## Searching crystals of space group I-42m for a crystal with a target longitudinal speed of sound

This search looks through 10 crystals of space group I-42m for a longitudinal speed of sound of 3.55 km/s, within 0.09 km/s. I ran PET-OMat-S calculations in UPET for one candidate after another.

Below, each candidate is shown with its mean atomic mass, known in advance.

```
candidate    mean atomic mass (u)
ScZn2CuSe4                  69.39
Mg2AlCuTe4                  81.19
MgCu2SiS4                   38.47
Li2CdGeTe4                  88.66
Na2FeSnS4                   43.60
CoCu2SiTe4                  90.56
HfZnGa2N4                   54.92
AlCo4Si3Ge4                 53.12
Li3NbO4                     22.22
Ga2CdSiAs4                  72.45
```

For crystals of space group I-42m, earlier results show that a higher mean atomic mass mostly goes with a lower longitudinal speed of sound, and I choose the next candidate on that basis. Starting candidate: HfZnGa2N4, result 5.79 km/s. The result is above the target. Next came CoCu2SiTe4, with a higher mean atomic mass of 90.56 u, which gave 3.57 km/s. With this result inside the tolerance, I have found the crystal, after two runs.